**Matching a wanted formation energy within crystals of space group I-4m2**

Which of 8 crystals of space group I-4m2 has a formation energy of −2.3914 eV/atom, within 0.0500 eV/atom? The formation energy is calculated with RPBE in VASP, one candidate at a time.

Each candidate's mean atomic mass is known beforehand and listed below.

| candidate | mean atomic mass (u) |
|---|---|
| ZrHfGe2O8 | 45.2 |
| ZrHf2NbN4 | 74.6 |
| ZrHfSi2O8 | 37.8 |
| ScVSi2O8 | 23.3 |
| Hf2TiNbN4 | 69.2 |
| ZrHf2TiN4 | 69.0 |
| ZrHf2TaN4 | 85.6 |
| ZrHfSiGeO8 | 41.5 |

For crystals of space group I-4m2, earlier results link a higher mean atomic mass mostly to a higher formation energy. The search uses this to choose candidates.

Starting with ZrHfSi2O8 gives −2.9856 eV/atom. Too low, hence a higher mean atomic mass. ZrHfGe2O8, at 45.2 u, gives −2.3584 eV/atom. The value falls inside the tolerance, so the search stops with this crystal.